For LiF (rock salt), I searched for the thickness of a film with (110) faces that sets its ionisation energy to 7.246 eV, within 0.020 eV, using r2SCAN in the unnamed plane-wave code. I could only run the calculations at 4.3, 7.2, 10.1 and 12.9 Å, so the answer has to come from those settings.

The first calculation, at 7.2 Å, comes out at 7.516 eV. That is too high, and one run does not tell me which way to go, so I tried 10.1 Å next. It gives 7.556 eV. Wrong direction. On the other side, at 4.3 Å, the result is 7.240 eV. This falls within the tolerance, and I stopped there.